Which of 12 crystals of two elements has a density of 7.7 g/cm³, within 0.2 g/cm³? The density is calculated with LDA in VASP, one candidate at a time.

Each candidate comes with a known mean atomic mass, listed below.

| candidate | structure | mean atomic mass (u) |
|---|---|---|
| Li3Au | Fm-3m | 54 |
| Ti3Sn | P6_3/mmc | 66 |
| LaPd5 | P6/mmm | 112 |
| Ag3Au | Cu3Au type | 130 |
| CoCu | WC type | 61 |
| NiS | NiAs type | 45 |
| MgO | rock salt | 20 |
| CoS | NiAs type | 45 |
| RuSe2 | CdI2 type | 86 |
| AgSe | C2/c | 93 |
| BaGe | NiAs type | 105 |
| SiGe2 | P-3m1 | 58 |

The choice is guided by earlier results for crystals of two elements: where the mean atomic mass is higher, the density is mostly higher as well.

The first result, for SiGe2, is 4.4 g/cm³. That is too low, so a crystal with a higher mean atomic mass comes next: AgSe, with 93 u. It gives 7.7 g/cm³. This crystal is the one looked for, found after two runs.